## On the pressure required for a given lattice parameter a of ZrMo2 (cubic Laves)

The question considered here is which pressure gives ZrMo2 (cubic Laves) a lattice parameter a of 7.52 Å, to within 0.01 Å. It is answered with vdW-DF-C09 calculations carried out in SIESTA 5.4.2. The set of settings at which calculations were possible is limited to 0, 2.5, 5 and 10 GPa.

A first run is made at 0 GPa, giving 7.55 Å. At this stage the result is too high. It is known that pressure usually shortens the lattice parameters, and the search therefore moves to 5 GPa. This setting gives 7.49 Å. Drawing a straight line through the two most recent results suggests about 2.5 GPa. The run is therefore made at 2.5 GPa, the nearest available setting, and yields 7.52 Å. The result is therefore within the tolerance, and the search concludes.